### Finding the strain along [11-20] under uniaxial stress that gives AlGa2SbAs2 (P3m1) a target mean nearest-neighbour distance

The task is to find the strain along [11-20] under uniaxial stress at which AlGa2SbAs2 (P3m1) has a mean nearest-neighbour distance of 2.4989 Å, to within 0.0005 Å. The mean nearest-neighbour distance is calculated with PBEsol in SIESTA. Runs are possible at -3, -2, -1 and 0 % and at no other setting.

Starting at −2 %, we obtain 2.4973 Å.

The value so far is too low. Since stretching a crystal usually moves its atoms apart, the next setting to try is 0 %, which gives 2.5025 Å.

A straight line through the last two runs reaches the target at about −1.4 %. The nearest available setting is −1 %, which gives 2.5000 Å.

The closest result is the one for −1 %, at 2.5000 Å, but it is still outside the tolerance. The target of 2.4989 Å lies between the results for the neighbouring settings −2 % and −1 %, and a straight line between those two results reaches it at about −1.4 %.